Selecting one of the crystals of three elements by its density

The problem is to find which of 11 crystals of three elements has a density of 6.3 g/cm³, within 0.2 g/cm³. The density is calculated with OFR2 in VASP, for one candidate at a time. We have at our disposal the mean atomic mass of each candidate, listed in the table below.

| candidate | mean atomic mass (u) |
|---|---|
| InNiSn (half-Heusler) | 97.4 |
| Cd6SeS5 (P3m1) | 76.1 |
| PdTeSe (P3m1) | 104.3 |
| Cd4TeSe3 (P-43m) | 101.8 |
| Hf2NbN (Cmmm) | 116.0 |
| Ti5C2N3 (P-6m2) | 30.5 |
| Zn3BN3 (P4/mmm) | 35.6 |
| NiPtSi2 (Pmn2_1) | 77.5 |
| BaZrO3 (cubic perovskite) | 55.3 |
| Zr2InN (P6_3/mmc) | 77.8 |
| Cr2Al2C3 (C2/m) | 27.7 |

Among crystals of three elements, a higher mean atomic mass has mostly gone together with a higher density in earlier results. We use this tendency to choose among the candidates.

For Ti5C2N3, the first candidate, the density is found to be 5.0 g/cm³. The result falls short of the target. We therefore turn to BaZrO3, whose mean atomic mass is higher at 55.3 u, and obtain 6.3 g/cm³. This meets the requirement, and the search is complete after two runs.